Among 9 crystals that contain titanium, you look for a formation energy of -1.7228 eV/atom, with a tolerance of 0.0300 eV/atom. The calculations run one by one in UPET with PET-OMat-S. For each candidate we already know the mean nearest-neighbour distance from previous calculations, as the table shows.

<table>
<tr><th>candidate</th><th>mean nearest-neighbour distance (Å)</th></tr>
<tr><td>Ti5VC6 (C2/m)</td><td>2.14</td></tr>
<tr><td>Ti2AlCu (I4/mmm)</td><td>2.77</td></tr>
<tr><td>HfTi2VSi4 (Pmm2)</td><td>2.58</td></tr>
<tr><td>ZrTi2N3 (I4/mmm)</td><td>2.11</td></tr>
<tr><td>TiTaAlRu (P4mm)</td><td>2.70</td></tr>
<tr><td>Ti2CoCu (P4mm)</td><td>2.55</td></tr>
<tr><td>TiCoSi (Pnma)</td><td>2.39</td></tr>
<tr><td>TiVWC (P6_3mc)</td><td>2.29</td></tr>
<tr><td>Ti2VC3 (Immm)</td><td>2.12</td></tr>
</table>

Among crystals that contain titanium, those with a larger mean nearest-neighbour distance mostly have a higher formation energy in earlier results, and this guides our choice. The first candidate is HfTi2VSi4, and its formation energy comes out as -0.4462 eV/atom. The result lies above the target. You move to a smaller mean nearest-neighbour distance and pick ZrTi2N3 (2.11 Å), which yields -1.7426 eV/atom. The value is close enough to -1.7228 eV/atom, so this crystal is the answer.